### How to set the share of Zn replaced by Mg so that ZnSiN2 (Pna2_1) reaches a chosen density

The question is at which share of Zn replaced by Mg the density of ZnSiN2 (Pna2_1) reaches 4.5 g/cm³, within 0.1 g/cm³. I answered it with PET-MAD-S 1.6 calculations in UPET. The choice is limited to 0, 25, 50, 75 and 100 %, so any answer has to be one of those.

At 100 % the result is 3.1 g/cm³. The first run already used the setting at the end of the range, and the value came out too low. That leaves only the settings on one side to try, so the next run was 75 %. It gave 3.6 g/cm³. Fitting a straight line to the last two runs suggests 30 %. The closest setting on offer is 25 %, and the result is 4.5 g/cm³. That is within the tolerance, so the search stops here.